# Which of the crystals of space group Pbam meets a Debye temperature target

One candidate at a time, the Debye temperature is calculated with MACE-MPA-0 in MACE 0.3.16 until one of 8 crystals of space group Pbam gives 511.1 K within 10.0 K. Volume per atom of each candidate, from earlier calculations:

<table>
<tr><th>candidate</th><th>volume per atom (Å³)</th></tr>
<tr><td>Ca2SnO4</td><td>13.50</td></tr>
<tr><td>Ca2PbO4</td><td>14.31</td></tr>
<tr><td>Ba2SnO4</td><td>17.69</td></tr>
<tr><td>Cd2SnO4</td><td>13.20</td></tr>
<tr><td>Al2Ga2Bi2S9</td><td>23.61</td></tr>
<tr><td>Ca2GeO4</td><td>12.27</td></tr>
<tr><td>Zn2SiO4</td><td>9.53</td></tr>
<tr><td>Nb2Se5</td><td>29.76</td></tr>
</table>

Earlier results for crystals of space group Pbam show that a larger volume per atom mostly goes with a lower Debye temperature. This guides the choice of the next candidate. First candidate: Cd2SnO4, with a Debye temperature of 347.1 K. Since the value is below the target, Zn2SiO4 follows, with its smaller volume per atom of 9.53 Å³. It gives 520.1 K. This crystal is the one sought. Search complete.